The aim here is to find the pressure at which Al2GaN3 (P4/nmm) has a lattice thermal conductivity at 300 K of 25 W/(m K), to within 1 W/(m K). The runs were done with PBEsol in VASP. Calculations are available only at the following settings: 0, 5, 10 and 20 GPa.

At 0 GPa, the starting point, the result is 20 W/(m K). The first run sat at one end of the available settings and its value came out too low. That leaves only the settings on one side, so the next run uses 5 GPa, which gives 25 W/(m K). The search is finished: the result lies within the tolerance, reached in two runs.